**Transverse speed of sound screening of crystals of the CsCl type against a target value**

This section searches 13 crystals of the CsCl type for one with a transverse speed of sound of 2.116 km/s within 0.070 km/s. Each candidate's transverse speed of sound is calculated in turn with PET-OMat-S, using UPET 0.3.1. Earlier calculations give the following values of mean nearest-neighbour distance for the candidates.

| candidate | mean nearest-neighbour distance (Å) |
|---|---|
| YMg | 3.29 |
| VRu | 2.60 |
| ZrCu | 2.83 |
| TiNi | 2.60 |
| FeSn | 2.72 |
| MnRu | 2.59 |
| ZrZn | 2.89 |
| PdSi | 2.65 |
| MgAg | 2.89 |
| TiFe | 2.56 |
| TaW | 2.81 |
| FeCo | 2.46 |
| LaIn | 3.43 |

For crystals of the CsCl type, previous results indicate that the transverse speed of sound is mostly lower where the mean nearest-neighbour distance is larger, and the search makes use of this.

First to be calculated is ZrCu, with a transverse speed of sound of 1.791 km/s. With the value below the target, a candidate with a smaller mean nearest-neighbour distance is needed, and FeSn (2.72 Å) gives 2.081 km/s. This is the crystal that was sought, and the search ends here.